This entry records a search over pressure for AlAgAs2P2 (C2). The target is a mean nearest-neighbour distance of 2.367 Å, within 0.001 Å, and each run is a PBEsol calculation in VASP 6.6.1. The available runs cover 0, 0.5, 1 and 1.5 GPa and nothing in between.

Starting at 0 GPa, I obtain 2.369 Å.

With the value too high, I used what is known from physics: pressure usually brings the atoms closer together. That pointed me to 0.5 GPa, and the run gave 2.367 Å.

That is close enough, so no further runs were needed.